Finding the right pressure for a target lattice parameter c in Sr2NbBiO6 (P4/mmm)

At which pressure does the lattice parameter c of Sr2NbBiO6 (P4/mmm) come to 8.1730 Å, within 0.0200 Å? I tried to answer this with PBE calculations in SIESTA 5.4.2. Only the following settings could be computed: 0, 5, 10 and 20 GPa.

My first run, at 0 GPa, gives 8.5196 Å. So far the value was too high. It is well established that pressure usually shortens the lattice parameters, so the next setting to try was 5 GPa, and it gave 8.4082 Å. The linear estimate from the last two runs is about 15.6 GPa. The nearest setting I can use is 20 GPa, which gives 8.1647 Å. Since this is within the tolerance, there was no need for another run.

Laid out in one place, and in the order in which they were made, the runs look like this.

```
pressure (GPa)   c (Å)
0               8.5196
5               8.4082
20              8.1647
```